Tuning the mean nearest-neighbour distance of Si3N4 (P6_3/m) by biaxial strain in the (10-10) plane

Using UPET with PET-OMat-S+D3(BJ), we change the biaxial strain in the (10-10) plane for Si3N4 (P6_3/m) until its mean nearest-neighbour distance lies within 0.001 Å of 1.743 Å. No setting other than -2, -1, 0, +1 and +2 % can be run.

Starting point: 0 %, giving 1.735 Å. The current result is too low. Because stretching a crystal usually moves its atoms apart, the step goes to +1 %. It gives 1.739 Å. From a straight line through the last two points, the target lies at about +2.0 %. At +2 %, the nearest available setting, the run gives 1.743 Å. That meets the target 1.743 Å within the tolerance. Search complete after three runs.